The target was a maximum zone-centre phonon frequency without LO shift of 176 cm⁻¹, within 20 cm⁻¹, and the candidates were 9 crystals of space group P-6m2 that contain vanadium. I calculated them one at a time with SevenNet-0 in SevenNet.

The table below lists the volume per atom of each candidate, taken from earlier calculations.

```
candidate,volume per atom (Å³)
Hf2V,19.537
VW2N3,9.957
VCr2N3,8.469
VIn2CS,19.031
TaVCN,11.602
VMo2N3,9.697
VMnZnAl9,15.517
Ti2V,15.850
Zr2V,20.207
```

I relied on a trend seen in earlier results for crystals of space group P-6m2 that contain vanadium: a larger volume per atom mostly came with a lower maximum zone-centre phonon frequency without LO shift.

The search began with VIn2CS, for which I got 489 cm⁻¹. Too high, so I moved to a larger volume per atom and tried Zr2V, whose volume per atom is 20.207 Å³. The result was 168 cm⁻¹. That was within the tolerance of the target, so this crystal was the one I was looking for.